**Finding a crystal with a given work function among films with (010) faces that contain silicon**

The task is to find, among 11 films with (010) faces that contain silicon, a crystal whose work function is 3.0 eV. A deviation of 0.1 eV is allowed. The calculations use PBE in VASP, one crystal after another. We already know the mean nearest-neighbour distance of every candidate from earlier calculations. The values are as follows.

```
candidate        crystal structure                    film  mean nearest-neighbour distance (Å)
CoNiSi2(010)                Pmc2_1                  17.5 Å                                 2.26
PtIrSi2(010)                P2_1/m                   5.4 Å                                 2.37
ZrHfCo4Si4(010)               C2/m                   3.7 Å                                 2.32
TiPdSi2(010)                Pmc2_1                  14.4 Å                                 2.45
WMoSi4(010)                 P2_1/m                   6.8 Å                                 2.56
La2CdSi(010)                  Amm2                   6.8 Å                                 2.91
TiSi(010)                        –  8 Å, Ti at the surface                                 2.63
PdPtSi2(010)                Pmc2_1                  18.3 Å                                 2.43
Ti2NiPtSi2(010)             Pmc2_1                  21.7 Å                                 2.43
Ca2AgSi(010)                  Amm2                   5.9 Å                                 2.85
ZrSi(010)                     Pnma                   5.7 Å                                 2.55
```

To choose, we look at earlier results for films with (010) faces that contain silicon. There, a smaller work function mostly goes with a larger mean nearest-neighbour distance. First we calculate TiSi(010). This gives 3.6 eV. Too high. We move to a larger mean nearest-neighbour distance and choose Ca2AgSi(010) (2.85 Å). This gives 3.0 eV. The search ends here, since this crystal is the one we looked for.